Which of these 11 crystals that contain magnesium has a minimum direct gap of 4.6 eV, within 0.1 eV? We find out by calculating minimum direct gap for one candidate after another with HSE06@PBE in GPAW 26.7.0. All structures had already been relaxed with PBEsol before these calculations.

What we do know up front is the mean atomic mass of every candidate:

```
candidate      structure  mean atomic mass (u)
MgZnCdO3            Imm2                  41.7
CsMgBr3         P6_3/mmc                  79.4
MgZrAl2O6         P4/mmm                  26.5
MgZr2PbS6           Pmm2                  60.6
Mg3Cd2O5            Immm                  37.8
Ca2MgAs2H4O10        P-1                  22.0
MgSnBi2O6         P4/mmm                  65.7
MgZnIr4O8          F-43m                  70.5
Mg2Cd2Te3Se           C2                  91.9
MgZn5Te6              R3                  93.1
MgZn5Te6            Pmm2                  93.1
```

Here's a helpful pattern: among crystals that contain magnesium, the mean atomic mass and the minimum direct gap tend to move in opposite directions. A higher mean atomic mass mostly means a smaller minimum direct gap.

First up is MgZn5Te6 (R3): 2.2 eV.

Since the result is below the target, we pick MgZnCdO3 with its lower mean atomic mass of 41.7 u. That gives 2.3 eV.

Too low. Next is MgZrAl2O6, whose mean atomic mass is lower at 26.5 u, and it gives 4.7 eV.

So this is the crystal we were looking for.